The target is a maximum zone-centre phonon frequency without LO shift of 752.16 cm⁻¹ for SrLi2Ta2O7 (I4/mmm), with a tolerance of 1.00 cm⁻¹. The setting varied is the biaxial strain in the (001) plane. Each run uses PBE in the unnamed code. Only the settings -1.2, 0, +1.2 and +2.4 % were available for the runs.

The first run, at 0 %, gives 755.09 cm⁻¹. The value exceeds the target. A second run at -1.2 % is needed to find the direction. It yields 752.58 cm⁻¹. The search stops here. The setting -1.2 % yields 752.58 cm⁻¹, meeting the target after two runs.